Our target is a volume per atom of 14.712 Å³ for TiRu (CsCl type), within 0.007 Å³. We vary the strain along [001] under uniaxial stress and calculate each setting with SevenNet-l3i5 in SevenNet 0.13.0. We restrict the search to 0, +1, +2 and +3 %, since the setup allows runs at these settings only.

We start at 0 % and get 14.669 Å³. The result so far is too low. Since stretching a crystal usually gives it more volume, the search moves to +2 %, which gives 14.761 Å³. Drawing a straight line through the last two results, we expect the target at about +0.9 %. The closest setting we can use is +1 %, which gives 14.715 Å³. The run at +1 % gives 14.715 Å³ and meets the target of 14.712 Å³. The search takes three runs.